This search looked for the pressure that brought the mean nearest-neighbour distance of HfTaMoC3 (P-3m1) to 2.2134 Å, within 0.0020 Å, using r2SCAN calculations in VASP 6.6.1. Runs were possible only at 0, 5, 10, 15 and 20 GPa.

The starting point was 0 GPa, where the value came out as 2.2241 Å. The last value was too high. The next setting, 5 GPa, was taken from the side indicated by the fact that pressure usually brings the atoms closer together, and the run gave 2.2130 Å.

The result matched the target of 2.2134 Å within the tolerance, and no further runs were made. Exactly 2.2134 Å would have been reached at about 4.82 GPa, interpolating between the runs.